Searching crystals of four elements for a wanted longitudinal speed of sound

We search 12 crystals of four elements for a longitudinal speed of sound of 3.64 km/s, within 0.10 km/s, using PET-OMat-S calculations in UPET, one candidate after another.

Earlier calculations give the volume per atom of each candidate, listed in the table below.

| candidate | structure | volume per atom (Å³) |
|---|---|---|
| Al2BAs2P | P3m1 | 19.50 |
| Sn4Te2SeS | P4/mmm | 29.84 |
| Mg3Cd3SeS5 | P3m1 | 25.21 |
| Al2Ga2AsP3 | Amm2 | 21.53 |
| Nb4BP2N | P-6m2 | 13.99 |
| In6CoCu2Pd3 | P2/m | 19.80 |
| ZnHgSeS | P4/mmm | 20.76 |
| Zr3Co3SiGe2 | P-62m | 15.30 |
| Co6Pd2Si7Ge | Pm | 12.76 |
| CrW2MoN4 | P3m1 | 9.82 |
| CdCu2SiS4 | Aem2 | 20.01 |
| AlGa2InSb4 | Cm | 31.62 |

In earlier results for crystals of four elements, crystals with a larger volume per atom mostly show a lower longitudinal speed of sound. That is the rule used here to select candidates. We start with Mg3Cd3SeS5. Its longitudinal speed of sound comes out as 4.61 km/s. Too high. A larger volume per atom is needed, so Sn4Te2SeS (29.84 Å³) is next, giving 3.67 km/s. Since the result lies within the tolerance, the search is over and this crystal is the one sought.